Searching films with (11-20) faces for the desired surface energy

Which of 14 films with (11-20) faces has a surface energy of 0.631 J/m², within 0.080 J/m²? The candidates were calculated one at a time with MACE-MPA-0 in MACE to answer this.

The following table gathers the mean nearest-neighbour distance of the candidates, taken from earlier calculations.

```
candidate         crystal structure    film  mean nearest-neighbour distance (Å)
Zn3Ag(11-20)                  P-6m2   7.2 Å                                 2.62
ZrTiN2(11-20)                  R-3m   7.8 Å                                 2.11
MgZnO2(11-20)                  R-3m   7.6 Å                                 2.07
InAgGe2O6(11-20)                R-3  10.4 Å                                 1.92
YScAlN3(11-20)                 P3m1   9.5 Å                                 2.05
GaInSb2(11-20)                  R3m   6.7 Å                                 2.71
HfMoN2(11-20)                 P-6m2   9.1 Å                                 2.08
LiAlO2(11-20)                  R-3m   5.7 Å                                 1.86
PtTe2(11-20)              CdI2 type  10.1 Å                                 2.63
GeSn2C(11-20)                   R3m   5.8 Å                                 2.19
BN(11-20)                  wurtzite   3.8 Å                                 1.47
AlGaSbAs(11-20)                P3m1   8.4 Å                                 2.53
MoSi3C4(11-20)                 P3m1   6.2 Å                                 1.85
MgO(11-20)                 P6_3/mmc  10.5 Å                                 2.00
```

Among films with (11-20) faces, a larger mean nearest-neighbour distance has mostly gone along with a lower surface energy in earlier results, which served as a guide in this search.

1. The search begins with GaInSb2(11-20), which gives a surface energy of 0.392 J/m².
2. As the result falls short of the target, Zn3Ag(11-20), with a smaller mean nearest-neighbour distance of 2.62 Å, is calculated next and gives 0.751 J/m².
3. From a straight line through the last two results, the target should lie at a mean nearest-neighbour distance of about 2.65 Å. Among the remaining crystals, PtTe2(11-20), at 2.63 Å, is closest and gives 0.662 J/m².

That matches 0.631 J/m² within the tolerance, so this crystal is the one being looked for.